The target is a band gap of 0.728 eV for SnSe2 (CdI2 type), with a tolerance of 0.003 eV, and the setting to be varied is the number of layers. The calculations are done with RPBE in GPAW 26.7.0. Structural relaxation had been carried out with PBE+D3(BJ) before the properties were calculated. For this question, the available settings are 1, 2, 3 and 4 layers. Runs at any setting in between cannot be made.

As a starting point, a run at 1 layer yields 0.844 eV. The search began at one of the two extreme settings, and the value obtained there was too high. This leaves only the settings on a single side as options, and 2 layers was run next. It gave 0.735 eV. The change was in the right direction, though too small, and the setting is therefore taken further, to 3 layers. The result is 0.727 eV. This meets the target: at 3 layers the result is 0.727 eV, close enough to 0.728 eV. The search took three runs.